Find which of 10 crystals of three elements has a density within 0.10 g/cm³ of 6.13 g/cm³. Each candidate is calculated in turn, using rev-vdW-DF2 in VASP 6.6.1. The table gives the known mean atomic mass of each candidate.

| candidate | structure | mean atomic mass (u) |
|---|---|---|
| NbFeSe4 | P-6m2 | 77 |
| WMoTe4 | P-6m2 | 132 |
| Hg6SeS5 | P-4m2 | 120 |
| Al2CuAg | P4mm | 56 |
| BiSbS4 | P1 | 76 |
| Al2SbAs | P4/mmm | 63 |
| Ba2SnO4 | I4/mmm | 65 |
| CrSiSe3 | R-3 | 63 |
| WTeSe | P-3m1 | 130 |
| SnPbAs2 | R3m | 119 |

In earlier results for crystals of three elements, the mean atomic mass and density mostly rise together, a higher mean atomic mass going with a higher density. This shapes the choice.

The calculation for Hg6SeS5, taken first, gives 7.40 g/cm³. Since the value exceeds the target, we choose a lower mean atomic mass: NbFeSe4 (77 u), which gives 6.34 g/cm³. A linear estimate from the last two results gives a mean atomic mass of roughly 68 u. The closest remaining candidate is Ba2SnO4, at 65 u, which gives 6.56 g/cm³. Contrary to the rule of thumb, Ba2SnO4 took the result further from the target. The mean atomic mass alone does not decide the matter, and we go on. Since the value exceeds the target, we choose a lower mean atomic mass: Al2CuAg (56 u), which gives 6.12 g/cm³. That matches the target within the tolerance, and the search is complete after four runs.